At which thickness of a film with (001) faces does the mean nearest-neighbour distance of NbC (rock salt) come to 2.201 Å, to within 0.003 Å? This question is addressed through PBE calculations carried out in VASP 6.6.1. Calculations can be carried out only at the following settings: 4.5, 9, 13.4 and 17.9 Å.

The initial run was made at 4.5 Å and produced 2.139 Å. The starting setting was the most extreme one available. Its value fell short of the target. Settings on the far side do not exist, so the search moved the other way. With 13.4 Å, the value is 2.183 Å. The direction of the last step was correct, but its size was not sufficient. Proceeding further to 17.9 Å gave 2.202 Å. The tolerance is met, and the search is accordingly closed.